### Progress report: searching crystals of space group Fm-3m that contain nitrogen for a given elastic constant C12

The question is which of 9 crystals of space group Fm-3m that contain nitrogen has an elastic constant C12 of 36.5 GPa, within 0.4 GPa. I answer it by calculating the candidates one after another with PBEsol in the unnamed code. The table below gives the formation energy of each candidate, as known from earlier calculations.

| candidate | formation energy (eV/atom) |
|---|---|
| Mg2Sc6N | -0.47 |
| Ca6SnBiN2 | -1.00 |
| Ca6SiBiN2 | -0.90 |
| Ca6PbBiN2 | -0.97 |
| Ca6BiSbN2 | -1.14 |
| Ca6SiSnN2 | -0.79 |
| Ca6SiGeN2 | -0.75 |
| Y6Al2N | -0.62 |
| Ca6AuSiN2 | -0.75 |

Among crystals of space group Fm-3m that contain nitrogen, earlier results show that a higher formation energy mostly goes with a higher elastic constant C12. I let this guide which candidate to try. The first calculation, for Ca6SnBiN2, gives 31.2 GPa. The value is too low. So the next pick is Ca6SiBiN2, whose formation energy is higher, at -0.90 eV/atom. It gives 29.9 GPa. The result for Ca6SiBiN2 moved away from the target, against the rule of thumb, so the formation energy is not all that counts. I continue the search. Since the result is too low, I moved to Ca6SiGeN2, whose formation energy is higher at -0.75 eV/atom. The result is 36.5 GPa. I therefore ended the search here, since this is the crystal I set out to find.